**Setting share of K replaced by Na so that K2TeO3 (P-3) has the wanted mean nearest-neighbour distance**

The aim is to find the share of K replaced by Na at which K2TeO3 (P-3) has a mean nearest-neighbour distance of 2.0922 Å, to within 0.0010 Å. The runs use r2SCAN in VASP. The settings available for the runs are 0, 25, 50, 75 and 100 %, and no others.

First setting: 75 %. Result: 2.0885 Å.

Too low so far. To learn which way to move, we add a run at 100 %, which gives 2.0545 Å.

The last step went the wrong way, so the next run is on the other side, at 25 %. It gives 2.1445 Å.

Between 25 % and 75 % the value crosses the target, so we place the next run at 50 %. The result is 2.0918 Å.

The run at 50 % gives 2.0918 Å, which meets the target of 2.0922 Å. The search ends here after four runs.